At which strain along [100] under uniaxial stress does the volume per atom of KNa2Cl3 (Immm) come to 25.02 Å³, within 0.02 Å³? We answer this with PBEsol calculations in the unnamed plane-wave code. The search is limited to the settings 0, +1, +2 and +3 %.

First run: at +3 %, the value is 25.24 Å³.

The value so far is too high. We know that stretching a crystal usually gives it more volume. The next setting is therefore +1 %. It gives 25.02 Å³. This is within tolerance. The answer is +1 %, where the value is 25.02 Å³. The search used two runs.